Which pressure gives Hf3Si3N8 (C2) a band gap of 2.17 eV, within 0.01 eV? Runs with r2SCAN in VASP settle the question. Calculations are available only at the following settings: 0, 5, 10 and 20 GPa.

The first run, at 10 GPa, gives 2.11 eV. This is too low, and one run does not show which way to go. A second run at 0 GPa gives 2.23 eV. By a linear estimate, the target lies at about 5.0 GPa. The next run uses the nearest available setting, 5 GPa, and gives 2.17 eV. This is within the tolerance, which ends the search after three runs.